## MgZnCd2O4 (Pm): minimum direct gap against biaxial strain in the (100) plane

Goal: the biaxial strain in the (100) plane where MgZnCd2O4 (Pm)'s minimum direct gap comes to 0.59 eV, within 0.01 eV. Calculations are done with PBE+D4 in CP2K 2026.2. All structures had been relaxed with PBEsol first. That is a different method from the one used here. We can run the calculation at -1.6, -0.8, 0, +0.8 and +1.6 % only.

First run: 0 %. Result: 0.54 eV. The result is too low. To find which way to go, the next run is at -0.8 %. It gives 0.52 eV.

A linear estimate from the last two runs gives about +2.00 %. The closest setting we can use is +1.6 %. The result is 0.59 eV. The result is close enough to 0.59 eV. The search ends after three runs.